The question here is which of 9 crystals with the spinel structure has a Debye temperature of 753 K, within 30 K. The Debye temperature is calculated for one candidate at a time with r2SCAN in VASP. Values of the volume per atom, known from earlier calculations, are collected below for all candidates.

| candidate | volume per atom (Å³) |
|---|---|
| Ge2SiN4 | 9.4 |
| Mg2SiO4 | 9.3 |
| MgAl2O4 | 9.4 |
| Cr2CdSe4 | 22.6 |
| Cd2SnO4 | 14.0 |
| Zr2SiN4 | 11.8 |
| Hf2SiN4 | 11.5 |
| SiSn2N4 | 11.4 |
| Al2CdSe4 | 22.9 |

Among crystals with the spinel structure, a larger volume per atom has mostly gone with a lower Debye temperature in earlier results, and the choice of candidates follows this.

The first candidate is Al2CdSe4, with a Debye temperature of 283 K.

Next comes Zr2SiN4, chosen for its smaller volume per atom of 11.8 Å³ because the last result was too low, and it yields 750 K.

Here the tolerance is met, and this crystal is the one that was looked for.